Among 11 crystals of four elements, a crystal with a volume per atom of 17.508 Å³, within 0.700 Å³, was sought by calculating the volume per atom of one candidate after another with MACE-MPA-0 in MACE 0.3.16.

For all candidates, the mean atomic mass is known beforehand, as shown below.

<table>
<tr><th>candidate</th><th>mean atomic mass (u)</th></tr>
<tr><td>Al4GaIn3O12 (R3)</td><td>35.7</td></tr>
<tr><td>TiW3Si2C6 (P31m)</td><td>60.6</td></tr>
<tr><td>CaLi4ZnSn2 (R-3m)</td><td>46.3</td></tr>
<tr><td>Ta2NbSi4Ge2 (C2)</td><td>79.2</td></tr>
<tr><td>Y2Sc2InN5 (I4mm)</td><td>45.3</td></tr>
<tr><td>CdAu2GeTe4 (Amm2)</td><td>136.2</td></tr>
<tr><td>KLaHf2O6 (C2/m)</td><td>63.1</td></tr>
<tr><td>Ba3SrZr2O8 (Amm2)</td><td>57.9</td></tr>
<tr><td>Zn2CdSnO4 (Pm)</td><td>53.2</td></tr>
<tr><td>Mg3Hg3Se5S (P31m)</td><td>91.8</td></tr>
<tr><td>Si4Ge4SnPb3 (Cm)</td><td>95.3</td></tr>
</table>

The choice was guided by earlier results for crystals of four elements, in which a higher mean atomic mass usually accompanied a larger volume per atom. Starting with Al4GaIn3O12, the calculation gives a volume per atom of 10.280 Å³. Too low a value calls for a higher mean atomic mass, so KLaHf2O6, with 63.1 u, follows and gives 19.111 Å³. According to a linear estimate, the target corresponds to a mean atomic mass of about 58.1 u. The candidate closest to this among those left is Ba3SrZr2O8 (57.9 u), with a result of 17.219 Å³. Its result meets the target of 17.508 Å³ within the tolerance, which identifies it as the crystal sought.